We seek the shear strain between [010] and [001] at which Ga (Cmce) has a Drude plasma energy of 6.18 eV, to within 0.01 eV, and we use PBEsol in the unnamed plane-wave code to find it. The calculations cover only the settings 0, +1.8, +3.6 and +5.4 %.

We begin at 0 % and obtain 6.24 eV. An extreme setting starts the search, and its result exceeds the target. This leaves candidates on one side only. Among them, +3.6 % comes next and gives 6.14 eV. The last two runs, joined by a straight line, point to roughly +2.2 %. We choose +1.8 %, the nearest available setting, and find 6.18 eV. The result is close enough to the target of 6.18 eV, so no further run is needed.